The goal is to find the biaxial strain in the (001) plane at which the minimum direct gap for LiYO2 (P2_1/c) comes to 4.18 eV, within 0.01 eV. I ran vdW-DF-cx calculations in Quantum ESPRESSO 7.5 at several settings. The atomic positions and cells were relaxed with PBE first, and the calculations here were run on those structures. The calculations can only be done at -2.4, -1.2, 0, +1.2 and +2.4 %. Any answer has to come from that set.

Starting at -2.4 %, the result is 4.28 eV.

Since the first run used an extreme setting and its value was too high, the search can only move one way from there. The next run, with -1.2 %, gave 4.23 eV.

Drawing a straight line through the last two results puts the target at roughly 0.0 %. The closest available setting, 0 %, gives 4.17 eV.

Good enough, as it's inside the tolerance, and the search ends there.

The table below gathers every run from the steps above, in chronological order.

| strain (%) | minimum direct gap (eV) |
|---|---|
| -2.4 | 4.28 |
| -1.2 | 4.23 |
| 0 | 4.17 |